## Which biaxial strain in the (0001) plane gives VAl3O6 (R3) the mean nearest-neighbour distance we want

What biaxial strain in the (0001) plane puts the mean nearest-neighbour distance of VAl3O6 (R3) at 1.883 Å? Within 0.001 Å is good enough. We try settings one by one with PET-OMat-S in UPET. We can't pick any setting we like. We can run at -3, -2, -1 and 0 %, and only there.

The first run is at -3 %, and it gives 1.864 Å. The last value was too low. We know stretching a crystal usually moves its atoms apart. That tells us the side to search. -2 % is next, and it gives 1.873 Å.

The straight line through the last two results reaches the target near -0.9 %. So next is -1 %, the closest we have. That gives 1.883 Å. Close enough to 1.883 Å. We can stop.